Finding a crystal with a set work function among films with (001) faces

Which of these 10 films with (001) faces has a work function of 4.228 eV, to within 0.070 eV? We work through them one at a time with PBEsol in GPAW. Earlier calculations give the mean nearest-neighbour distance for each candidate, as listed below.

```
candidate       crystal structure                     film  mean nearest-neighbour distance (Å)
GaAu(001)                       –  13 Å, Ga at the surface                                 2.60
BaSi(001)                    Cmcm                    4.1 Å                                 2.81
Y(001)                          –    8 Å, Y at the surface                                 3.43
PtBi2(001)                   Pa-3                    6.7 Å                                 2.68
NiCu4Au2(001)                   –   8 Å, Au at the surface                                 2.50
YSc2(001)                       –   8 Å, Sc at the surface                                 3.26
Ba3Sr2Si5(001)                  –  10 Å, Sr at the surface                                 2.86
ZnCu2(001)                   Cmcm                    9.2 Å                                 2.52
Al12Mo(001)                  Im-3                    3.8 Å                                 2.67
BaPb(001)                    Cmcm                   12.0 Å                                 3.34
```

For films with (001) faces, earlier results show a work function that is mostly smaller where the mean nearest-neighbour distance is larger. We let this guide which candidate to try.

First up is BaSi(001), with a result of 2.235 eV. The result is below the target. We move to a smaller mean nearest-neighbour distance and pick NiCu4Au2(001) (2.50 Å), which gives 5.110 eV. Drawing a straight line through the last two points, we expect the target near a mean nearest-neighbour distance of 2.60 Å. So we take GaAu(001) (2.60 Å) and get 4.364 eV. From the two latest results, a straight line gives a mean nearest-neighbour distance of roughly 2.62 Å. Among those left, Al12Mo(001) is nearest with 2.67 Å, and its result is 4.219 eV. That is close enough to 4.228 eV, and this crystal is the one we were after.